The task is to pick out, from 15 crystals that contain iron, one with a net spin moment per atom of 0.4 μB within 0.1 μB. The candidates are calculated singly with optB86b-vdW in VASP. For the geometry, we relied on structures relaxed earlier with PBEsol.

We already have the density of states near the Fermi level for all candidates from earlier work, as follows.

```
candidate           DOS within 0.2 eV of the Fermi level (states/eV per atom)
MnFe3Co2 (P-3m1)                                                         1.04
Fe3Co2Pd (P-3m1)                                                         1.08
FeNi (C2/m)                                                              0.94
MnFeCo2Ni4 (Pmm2)                                                        0.99
FeNi3 (R-3m)                                                             1.23
AlFeCu3Pd3 (P-4m2)                                                       0.61
MnFeCo6 (P4/mmm)                                                         1.65
MnFePt6 (P4/mmm)                                                         0.87
AlFeCo3Pd3 (P-4m2)                                                       0.93
MnFeNi6 (P4/mmm)                                                         0.80
FeNi (Fmmm)                                                              0.91
FeCoB2 (Amm2)                                                            0.68
FePd3 (R-3m)                                                             0.98
MnAl2Fe (P4/mmm)                                                         0.79
Fe2O3 (R-3c)                                                             0.78
```

Among crystals that contain iron, a higher density of states near the Fermi level has mostly gone with a larger net spin moment per atom in earlier results, so that is our guide here.

First up is MnFe3Co2, with a net spin moment per atom of 2.1 μB.

The value is too high, so we went for AlFeCu3Pd3, which has a lower density of states near the Fermi level of 0.61 states/eV per atom. It gives 0.4 μB.

This crystal meets the target of 0.4 μB, which completes the search.